## Screening crystals of space group Imm2 for a given mean nearest-neighbour distance

Which of 8 crystals of space group Imm2 has a mean nearest-neighbour distance of 2.07 Å, within 0.02 Å? The mean nearest-neighbour distance is calculated with r2SCAN in GPAW 26.7.0, one candidate at a time.

Known beforehand for all candidates is the mean atomic mass, given here:

<table>
<tr><th>candidate</th><th>mean atomic mass (u)</th></tr>
<tr><td>NbWMoSi6</td><td>60</td></tr>
<tr><td>ZrHfW2Mo2</td><td>138</td></tr>
<tr><td>KLaRu2O6</td><td>48</td></tr>
<tr><td>AlGaInN3</td><td>42</td></tr>
<tr><td>AlIn2P2N</td><td>55</td></tr>
<tr><td>Hf2SeS</td><td>117</td></tr>
<tr><td>Hf2TaC</td><td>137</td></tr>
<tr><td>In3AsP2</td><td>80</td></tr>
</table>

For crystals of space group Imm2, earlier results link a higher mean atomic mass to a larger mean nearest-neighbour distance in most cases. Candidates are chosen with this in mind.

For In3AsP2, the first candidate, the mean nearest-neighbour distance is 2.57 Å. Above target, so the next candidate is AlGaInN3, with a lower mean atomic mass of 42 u. It gives 1.97 Å. Fitting a straight line to the last two points places the target near a mean atomic mass of 48 u. KLaRu2O6, with 48 u, is nearest among those left and yields 2.08 Å. The search ends with this crystal.